Which of 8 crystals of space group Pm-3m has an elastic constant C44 of 48.31 GPa, to within 2.00 GPa? The elastic constant C44 is calculated for one candidate after another with MACE-MPA-0 in MACE.

Earlier calculations already provide mean nearest-neighbour distance for all candidates, summarised in this table.

| candidate | mean nearest-neighbour distance (Å) |
|---|---|
| TaMo3C4 | 2.20 |
| Mn3InC | 2.16 |
| Ti3AuC | 2.25 |
| ZrIn3N4 | 2.36 |
| Zn8AgAu7 | 2.75 |
| Bi | 3.27 |
| Sc3BBi | 2.53 |
| V3InN4 | 2.17 |

Guiding the choice is a rule from earlier results for crystals of space group Pm-3m: as mean nearest-neighbour distance rises, elastic constant C44 mostly falls.

Starting with TaMo3C4, the calculation gives 116.17 GPa. Since the result is too high, Bi is chosen next for its larger mean nearest-neighbour distance of 3.27 Å, and it gives 3.35 GPa. Joining the last two results by a straight line gives a mean nearest-neighbour distance of about 2.84 Å. Zn8AgAu7, with 2.75 Å, is nearest among those left and yields 42.01 GPa. Since the result is too low, Sc3BBi is chosen next for its smaller mean nearest-neighbour distance of 2.53 Å, and it gives 48.34 GPa. That matches 48.31 GPa closely enough, so the search stops after four runs.